Calculations with r2SCAN+rVV10 in the unnamed code were used to find the strain along [010] under uniaxial stress at which Pb3O4 (Pbam) attains a mean nearest-neighbour distance of 2.239 Å, within 0.001 Å. Runs are restricted to the settings 0, +1.5, +3 and +4.5 %.

The search was begun at +3 %, where 2.235 Å was obtained. The result up to this point was too low. This, together with the fact that stretching a crystal usually moves its atoms apart, led to +4.5 % being calculated next, and 2.239 Å was obtained. With this, the target was reached to within the tolerance after two runs in total.